The question here was which of the 14 crystals that contain cadmium reaches a minimum direct gap of 3.50 eV to within 0.10 eV. I used HSE06@PBE in GPAW and calculated the candidates one after the other. The crystal structures used here had already been relaxed with PBEsol. The candidates and their known mean atomic mass are given in the following table.

```
candidate            mean atomic mass (u)
Zn3CdSO3 (Pm)                          49
Mg3CdO4 (Amm2)                         31
Cd2P3I (C2/c)                          74
MgGa3InCdO8 (R3m)                      42
Mg5Cd3S8 (P3m1)                        45
Na3Li3CdBr8 (C2/m)                     56
CdSi2SnO7 (C2)                         36
ZnCd3S4 (Cm)                           66
CdSnSeS (R3m)                          86
Al3InCd2Se8 (C2)                       75
InCd2AgS4 (Pmn2_1)                     72
ZnCdHgS3 (P3m1)                        79
CdGeH2O4 (Pm)                          31
Cs2CdSnCl6 (P4/mmm)                    71
```

Since earlier results for crystals that contain cadmium show that a higher mean atomic mass mostly means a smaller minimum direct gap, I used the mean atomic mass to decide where to look next.

1. The search started with InCd2AgS4, whose minimum direct gap turned out to be 1.80 eV.
2. To bring the result up, I went to MgGa3InCdO8, which has a lower mean atomic mass (42 u). Its result was 3.49 eV.

This crystal matches the target of 3.50 eV within the tolerance, which ended my search.